For Be (hcp), the pressure required to bring the c-axis Drude plasma energy to 5.01 eV, within 0.01 eV, was established by a series of r2SCAN+rVV10 calculations with VASP 6.6.1. The available settings are restricted to 0, 4, 8, 12 and 16 GPa.

The first calculation, performed at 0 GPa, yielded 4.93 eV. The first run was performed at an end of the range of settings and fell short of the target. The remaining candidates therefore lay on one side only, and the calculation was repeated with 4 GPa, giving 4.97 eV. From a straight line through the two most recent points, the target is expected at about 8.0 GPa. The run at 8 GPa, the nearest available setting, yielded 5.01 eV. With this value, the target is reproduced within the tolerance, and the search was terminated.